We ask at which pressure the mean nearest-neighbour distance of SrSnO3 (I4/mcm) reaches 2.142 Å, within 0.001 Å, and answer this with calculations using LDA in SIESTA 5.4.2. Only the settings 0, 1.5, 3 and 6 GPa enter the calculations, so the answer must come from among them.

The first run, at 0 GPa, gives 2.147 Å.
The search now has a value that is too high. Because pressure usually brings the atoms closer together, it turns to 3 GPa, and this run produces 2.135 Å.
The linear estimate from the last two runs points to about 1.2 GPa. We run the nearest available setting, 1.5 GPa, and obtain 2.141 Å.
With this result inside the tolerance, the search concludes.

The following table collects each run in turn, from first to last.

| pressure (GPa) | mean nearest-neighbour distance (Å) |
|---|---|
| 0 | 2.147 |
| 3 | 2.135 |
| 1.5 | 2.141 |